Our goal: tune the strain along [0001] under uniaxial stress until the transverse strain of Ti2SnC (P6_3/mmc) comes to 0.207 %, to within 0.040 %. Each run is a PET-OMat-S calculation done in UPET. The list of possible settings is short: -2, -1, +1 and +2 %. Nothing outside that list can be run.

The first run is at +1 %, and it gives -0.181 %.

The result is too low. It helps to recall that a crystal that is stretched in one direction usually shrinks across it. Following that, we try -1 %, which gives 0.216 %.

This result is close enough to the target of 0.207 %, which ends the search.